# Pressure and the change in volume per atom of PbTe (rock salt)

The pressure is varied until the calculated change in volume per atom of PbTe (rock salt) comes within 0.10 % of -2.15 %. All runs use PET-OMAD-S in UPET. No settings other than 0.5, 1, 1.5 and 2 GPa are accessible to calculation.

The initial run is made at 1.5 GPa and gives -3.06 %. Since the value is too low and its dependence on the setting is not yet known, a further run is made at 1 GPa. It gives -2.14 %. As this is within the tolerance of the target value, no further runs were made. The search required two runs. By interpolation between the calculated points, the setting for exactly -2.15 % is about 1.005 GPa.